PBE calculations in CP2K, done one candidate at a time, are used to find which of 12 crystals of space group Amm2 has a maximum zone-centre phonon frequency without LO shift within 10.00 cm⁻¹ of 328.73 cm⁻¹. The following table collects the mean nearest-neighbour distance of the candidates, as obtained in earlier calculations.

\begin{tabular}{lr}
\hline
candidate & mean nearest-neighbour distance (Å) \\
\hline
Ti2CoNi3Si6 & 2.36 \\
Al4SbP3 & 2.42 \\
Ge7Sn & 2.52 \\
Al4AsP3 & 2.40 \\
Al3InSb4 & 2.72 \\
Ge7Pb & 2.54 \\
GeSnO3 & 1.99 \\
Al4BiP3 & 2.43 \\
In4As3P & 2.64 \\
Al3GaSb4 & 2.70 \\
Si3Ge4Pb & 2.47 \\
BaSrZr2O6 & 2.26 \\
\hline
\end{tabular}

Earlier results for crystals of space group Amm2 show that those with a larger mean nearest-neighbour distance mostly have a lower maximum zone-centre phonon frequency without LO shift, and we use this to guide the choice.

The search begins with BaSrZr2O6, for which the maximum zone-centre phonon frequency without LO shift is 728.04 cm⁻¹. Since the result is above the target, the next candidate should have a larger mean nearest-neighbour distance. We choose Al3InSb4 (2.72 Å), which gives 315.03 cm⁻¹. From a straight line through the two most recent results, the target corresponds to a mean nearest-neighbour distance of about 2.70 Å. The closest remaining crystal is Al3GaSb4 (2.70 Å), with a result of 325.58 cm⁻¹. This matches the target of 328.73 cm⁻¹ within the tolerance, so this crystal is the one we were looking for, found after three runs.